**Finding the right strain along [0001] under uniaxial stress for a target volume per atom of SrTiSnPbO6 (R3m)**

For SrTiSnPbO6 (R3m), which strain along [0001] under uniaxial stress brings the volume per atom to 12.69 Å³, give or take 0.01 Å³? We find out by running PET-MAD-S 1.6 in UPET 0.3.1. Only the settings -1.5, -0.75, 0, +0.75 and +1.5 % can actually be computed here.

At 0 %, the first result is 12.79 Å³.
So far the result is too high. We know that stretching a crystal usually gives it more volume. That points us to -0.75 %, and this run gives 12.75 Å³.
A straight line through the last two runs reaches the target at about -1.88 %. The nearest available setting is -1.5 %, and it gives 12.70 Å³.
That is within the tolerance, so the search ends here after three runs.